Searching crystals of space group Fm-3m that contain aluminium for a target elastic constant C11

Among 11 crystals of space group Fm-3m that contain aluminium, the workflow searches for one with an elastic constant C11 of 201 GPa within 6 GPa. The elastic constant C11 is obtained from PET-OMat-S calculations in UPET 0.3.1, one candidate at a time.

Previous calculations have determined the mean nearest-neighbour distance of each candidate. These values are collected in the table below.

| candidate | mean nearest-neighbour distance (Å) |
|---|---|
| CaAl2GeO6 | 2.029 |
| Al7Pt | 2.807 |
| Al2SnPbO6 | 2.050 |
| AlPd7 | 2.773 |
| AlAg7 | 2.913 |
| Nd2AlFeO6 | 2.041 |
| Sc6Al2CN | 2.413 |
| AlCu3 | 2.525 |
| AlMo3 | 2.721 |
| Cs2AlAgBr6 | 2.854 |
| AlFe3 | 2.480 |

Previous results for crystals of space group Fm-3m that contain aluminium point to a common trend, in which candidates with a larger mean nearest-neighbour distance mostly have a lower elastic constant C11. This trend is used to pick the next candidate.

The first candidate is Al2SnPbO6, with a calculated elastic constant C11 of 227 GPa.

The last result exceeds the target, so Sc6Al2CN is calculated next, with a larger mean nearest-neighbour distance of 2.413 Å. It gives 217 GPa.

Because the value is too high, the search turns to AlCu3, which has a larger mean nearest-neighbour distance (2.525 Å). The calculation gives 141 GPa.

By a straight line through the two latest results, the target lies near a mean nearest-neighbour distance of 2.437 Å. So next is AlFe3, at 2.480 Å: 141 GPa.

The search ends here without a match. Judging by the results so far and the rule that guided the search, the wanted crystal should have a mean nearest-neighbour distance between 2.413 Å and 2.480 Å, yet none of the untried candidates falls in that range. The closest result came from Sc6Al2CN, at 217 GPa.